# Control of volume per atom in In2SbAs (P3m1) by biaxial strain in the (0001) plane

The aim is to find the biaxial strain in the (0001) plane at which In2SbAs (P3m1) has a volume per atom of 34.07 Å³, within 0.05 Å³. The volume per atom is calculated with SevenNet-l3i5 in SevenNet. Calculations are available only at 0, +1, +2 and +3 %.

At +2 %, the first run yields 33.73 Å³. The value so far is too low. Since stretching a crystal usually gives it more volume, the next setting is +3 %, which gives 34.08 Å³. This run is within the tolerance, and the search concludes after two runs.